**Finding the biaxial strain in the (110) plane that gives PbTiO3 (P4mm) the wanted volume per atom**

The aim was to find the biaxial strain in the (110) plane at which PbTiO3 (P4mm) has a volume per atom of 14.213 Å³, to within 0.050 Å³, using MACE-MPA-0 calculations in MACE. Calculations are available only at -2, -1, 0, +1 and +2 %, so the answer is limited to these settings.

Starting at 0 %, we obtain 14.435 Å³. So far the result is too high. Because stretching a crystal usually gives it more volume, the search continued with -2 % and obtained 13.984 Å³. A linear estimate from the last two runs points to about -1.0 %. We used -1 %, as near to this as possible, and found 14.208 Å³. With this the target of 14.213 Å³ is met within the tolerance, and the search is complete.